We want the transverse strain of CuAuSn2 (Pnnm) to be 0.386 %, within 0.070 %. The question is which strain along [010] under uniaxial stress gives this. Calculations with MACE-MPA-0 in MACE 0.3.16 answer it. A calculation is possible at -2, -1, +1 and +2 %, but at no other setting.

We start at -2 %. The result is 0.724 %. The value so far is too high. We know that a crystal that is stretched in one direction usually shrinks across it. So the next setting is -1 %, on the side this points to. It gives 0.351 %. The target of 0.386 % is reached within the tolerance. The search ends after two runs. The exact target of 0.386 % would lie at about -1.09 %, by interpolation between the runs.